# Screening of crystals of space group P-6m2 that contain nitrogen by quasiparticle mass enhancement

To find a quasiparticle mass enhancement of 1.243 within 0.008 among 9 crystals of space group P-6m2 that contain nitrogen, the candidates are calculated one by one with PBEsol+DMFT in w2dynamics. Before these calculations, all structures were relaxed with r2SCAN. The calculations assume a paramagnet at 600 K.

Earlier calculations give the maximum lasting d-shell moment of each candidate, listed in the following table.

```json
[
  {"candidate": "TaMoN2", "max. lasting moment of a d shell (μB)": 0.109},
  {"candidate": "ZrTiN2", "max. lasting moment of a d shell (μB)": 0.062},
  {"candidate": "NbMoN2", "max. lasting moment of a d shell (μB)": 0.078},
  {"candidate": "Ti2W3N5", "max. lasting moment of a d shell (μB)": 0.039},
  {"candidate": "VMoN2", "max. lasting moment of a d shell (μB)": 0.147},
  {"candidate": "Zr2Ta2VN5", "max. lasting moment of a d shell (μB)": 0.127},
  {"candidate": "Nb4AlSiN2", "max. lasting moment of a d shell (μB)": 0.094},
  {"candidate": "Cr3W2N5", "max. lasting moment of a d shell (μB)": 1.729},
  {"candidate": "WMo3N4", "max. lasting moment of a d shell (μB)": 0.097}
]
```

Within crystals of space group P-6m2 that contain nitrogen, earlier results link a larger maximum lasting d-shell moment to a larger quasiparticle mass enhancement in most cases. The candidates are chosen accordingly.

1. The search starts with Ti2W3N5, whose quasiparticle mass enhancement comes out as 1.056.
2. Too low a value calls for a larger maximum lasting d-shell moment, so VMoN2 (0.147 μB) follows. It gives 1.186.
3. Because the result is too low, Cr3W2N5 is calculated next. Its maximum lasting d-shell moment of 1.729 μB is larger, and it yields 2.056.

No untried candidate has a maximum lasting d-shell moment between 0.147 μB and 1.729 μB, which is the range that the guiding rule and the results so far indicate for the wanted crystal. The search therefore stops at this point. Its closest result was the value of 1.186 for VMoN2.